### Screening single layers for a target electron affinity

Which of 11 single layers has an electron affinity of 1.0 eV, within 0.2 eV? We calculate the electron affinity one candidate at a time with r2SCAN+rVV10 in VASP. All structures had been relaxed with rev-vdW-DF2 prior to these calculations. For each candidate, the band gap is known from earlier calculations and is listed below.

| candidate | band gap (eV) |
|---|---|
| HfSnO3 | 3.967 |
| BN | 5.185 |
| Ag2ReCl6 | 1.435 |
| NiH2O2 | 1.813 |
| CrSiTe3 | 0.757 |
| WTe2 | 1.211 |
| WSe2 | 1.742 |
| BP | 1.107 |
| Sb2Se3 | 1.028 |
| WS2 | 2.014 |
| Sc2Ge2S5 | 1.181 |

Among single layers, previous calculations indicate that those with a larger band gap tend to have a smaller electron affinity. The search uses this trend.

First, WTe2 is calculated, yielding 3.6 eV. To lower the result, the search moves to a larger band gap with HfSnO3 (3.967 eV), which gives 1.9 eV. Too high: the next candidate needs a larger band gap. BN, at 5.185 eV, yields 0.9 eV. No further candidates need to be examined, since this crystal meets the tolerance.